At which pressure does the mean nearest-neighbour distance of Si7Ge2C5 (R3m) come to 1.9461 Å, give or take 0.0010 Å? We answer this with r2SCAN+rVV10 runs in the unnamed plane-wave code. The available settings are limited to 0, 1, 2 and 4 GPa, and the answer must be sought among these.

At 4 GPa the first run comes out at 1.9420 Å. With the value too low and knowing that pressure usually brings the atoms closer together, we step over to 1 GPa. That run gives 1.9527 Å. The linear estimate says about 2.9 GPa. We ran the nearest available setting, 2 GPa, and got 1.9489 Å. Between 2 GPa and 4 GPa, which sit next to each other among the available settings, the result passes through 1.9461 Å, but neither run lands within the tolerance. We keep 2 GPa as the closest, at 1.9489 Å. Drawing a straight line between the two gives about 2.8 GPa for the target.